To identify a crystal with a formation energy of −0.27 eV/atom (tolerance 0.05 eV/atom) among 13 crystals of space group I-4m2 that contain bismuth, candidates were calculated sequentially with MACE-MPA-0 in MACE. Values of volume per atom for each candidate, from earlier calculations, are listed below.

```
candidate    volume per atom (Å³)
GeBiSbSe4                  27.215
GeBiSbTe4                  32.885
GeBi2Te4                   33.893
GaIn2Bi2P                  32.673
Ga3BiAs2                   26.618
SnBiO4                     15.972
TaSi2BiO8                  11.914
SnBiSbTe4                  35.094
InPbBiTe4                  36.199
Al3Ga4BiAs6                24.765
SnBi2Te2S2                 30.556
Ba2MnRuBi4                 31.819
Ga3Bi2P                    28.368
```

Earlier results for crystals of space group I-4m2 that contain bismuth show that those with a larger volume per atom mostly have a higher formation energy. This guides the choice of candidates.

1. The search starts with GeBi2Te4, which gives −0.11 eV/atom.
2. The result exceeds the target. The next candidate has a smaller volume per atom: GaIn2Bi2P (32.673 Å³), which gives −0.03 eV/atom.
3. The result for GaIn2Bi2P moved away from the target, contrary to the rule of thumb, so the volume per atom is not the only factor. The search continues. Since the value is above the target, SnBi2Te2S2 is chosen next for its smaller volume per atom of 30.556 Å³. It yields −0.15 eV/atom.
4. Fitting a straight line to the last two points, the target corresponds to a volume per atom near 28.439 Å³. Ga3Bi2P, at 28.368 Å³, is the nearest candidate left and yields −0.07 eV/atom.
5. Ga3Bi2P moved the result away from the target. The volume per atom is evidently an incomplete guide, and the search continues. Since the value is above the target, Ga3BiAs2 is chosen next for its smaller volume per atom of 26.618 Å³. It yields −0.20 eV/atom.
6. A straight line through the last two results puts the target at a volume per atom of about 25.676 Å³. Of the remaining candidates, Al3Ga4BiAs6 comes nearest (24.765 Å³), and it gives −0.31 eV/atom.

The crystal therefore matches the target, and no further candidates are needed.